Finding the share of Ti replaced by Ge that gives TiO2 (Fd-3m) the wanted mean nearest-neighbour distance

What we want is the share of Ti replaced by Ge at which TiO2 (Fd-3m) has a mean nearest-neighbour distance of 1.8051 Å, give or take 0.0040 Å. To find it, we run PBEsol calculations in the unnamed code. The runs available to us cover 0, 25, 50, 75 and 100 %, and nothing in between.

Starting with 100 %, the result is 1.7208 Å.

Because the first run used an extreme setting and undershot, every remaining candidate lies on the same side. Next up is 75 %, and it comes out at 1.7337 Å.

The last step helped, but only partly, so we push on to 50 % and get 1.7487 Å.

We moved toward the target but fell short. Continuing in the same direction to 0 % gives 1.8042 Å.

So we are within the tolerance of the target and can stop here.